The task is to find a crystal with a work function of 4.17 eV, within 0.07 eV, among 13 films with (100) faces that contain silicon. Each candidate is calculated separately with PBEsol in GPAW.

For each candidate, the mean nearest-neighbour distance is already known from previous calculations. The table below shows these values.

| candidate | crystal structure | film | mean nearest-neighbour distance (Å) |
|---|---|---|---|
| Si2Ge2SnC(100) | I-4m2 | 7.3 Å | 2.24 |
| Ni2SiGe(100) | Pmn2_1 | 5.1 Å | 2.27 |
| CoPdSiGe(100) | P2_1 | 9.4 Å | 2.38 |
| NaAlSi(100) | P4/nmm | 12.3 Å | 2.70 |
| CoAuSiGe(100) | Pmn2_1 | 3.6 Å | 2.28 |
| Ba3Al2Si2(100) | Immm | 8.5 Å | 2.86 |
| HfTiSi2(100) | Pmn2_1 | 3.7 Å | 2.52 |
| LiZrSiAs(100) | P4/nmm | 3.6 Å | 2.50 |
| PtSi(100) | Pnma | 5.6 Å | 2.38 |
| CoNiSi4(100) | P4/nmm | 7.5 Å | 2.30 |
| LaRu2Si2(100) | I4/mmm | 4.2 Å | 2.46 |
| CoPtSiGe(100) | Pmn2_1 | 8.7 Å | 2.32 |
| TiSi2(100) | Fddd | 4.8 Å | 2.45 |

Among films with (100) faces that contain silicon, a larger mean nearest-neighbour distance has in earlier results mostly gone together with a smaller work function. The search draws on this tendency.

The first candidate is CoAuSiGe(100). Its work function comes out as 4.65 eV.

Too high a result points to a crystal with a larger mean nearest-neighbour distance. The choice is CoPdSiGe(100), with 2.38 Å. It yields 4.64 eV.

Since the value is too high, the next candidate should have a larger mean nearest-neighbour distance. For LiZrSiAs(100) (2.50 Å), the result is 4.40 eV.

The value lies above the target. A larger mean nearest-neighbour distance is called for, and HfTiSi2(100), at 2.52 Å, gives 4.21 eV.

With this result the target is met within the tolerance. This crystal is the answer, and the search took four runs.